Searching among crystals of two elements for a target quasiparticle mass enhancement

The question here is which of 15 crystals of two elements has a quasiparticle mass enhancement of 2.04, within 0.06. The quasiparticle mass enhancement is calculated for one candidate at a time with PBEsol+DMFT in w2dynamics 1.1.5 on the bands of Quantum ESPRESSO 7.5. Before these calculations, all structures were relaxed with PBEsol. The calculations assume a paramagnet at 600 K.

For each candidate, the maximum instantaneous d-shell moment is already known from earlier calculations and is given in the following table.

| candidate | structure | max. instantaneous moment of a d shell (μB) |
|---|---|---|
| CoGe2 | I4/mcm | 1.374 |
| Cr5Ni | Cmmm | 2.084 |
| VFe3 | Cu3Au type | 1.885 |
| FeSi2 | P4/mmm | 1.570 |
| Cr5Co | Cmmm | 2.056 |
| NiCu | WC type | 1.002 |
| FeSe | NiAs type | 2.230 |
| Co4Ni | Immm | 1.615 |
| Nb2Co7 | C2/m | 1.746 |
| CrNi5 | Cmmm | 2.582 |
| Fe3Co5 | I4/mmm | 2.299 |
| Mn3Si | P6_3/mmc | 2.249 |
| NiTe | NiAs type | 0.977 |
| CoRh | Amm2 | 1.683 |
| AlCo3 | Cu3Au type | 1.504 |

Within crystals of two elements, earlier results show that the quasiparticle mass enhancement is mostly larger where the maximum instantaneous d-shell moment is larger. This tendency guides the selection.

1. Starting with Fe3Co5, the calculation gives 2.73.
2. Since the value is too high, a crystal with a smaller maximum instantaneous d-shell moment is chosen next. This is Nb2Co7, with 1.746 μB, and it gives 1.60.
3. Drawing a straight line through the last two results places the target near a maximum instantaneous d-shell moment of 1.961 μB. The closest remaining candidate is VFe3, with 1.885 μB, which yields 1.88.
4. From a straight line through the last two points, a maximum instantaneous d-shell moment of about 1.964 μB should meet the target. The nearest candidate left is Cr5Co, at 2.056 μB, giving 2.02.

With this result inside the tolerance, the search among crystals ends after four runs.